Adjustment of share of O replaced by S to reach the required density of ScBO3 (R-3c)

At which share of O replaced by S does the density of ScBO3 (R-3c) come to 2.566 g/cm³, within 0.040 g/cm³? PBE calculations in the unnamed code were used to find out. No runs could be made outside the settings 0, 33.3, 66.7, 83.3 and 100 %.

The search started at 66.7 %, which gave 2.998 g/cm³.

Too high. A further run at 83.3 % was made to establish the direction and returned 2.714 g/cm³.

Moving further in the same direction, a run at 100 % yielded 2.593 g/cm³.

That value lay within the tolerance, and the search was closed.

All runs from the steps above were collected in the table below, earliest first.

\begin{tabular}{lr}
\hline
share replaced (\%) & density (g/cm³) \\
\hline
66.7 & 2.998 \\
83.3 & 2.714 \\
100 & 2.593 \\
\hline
\end{tabular}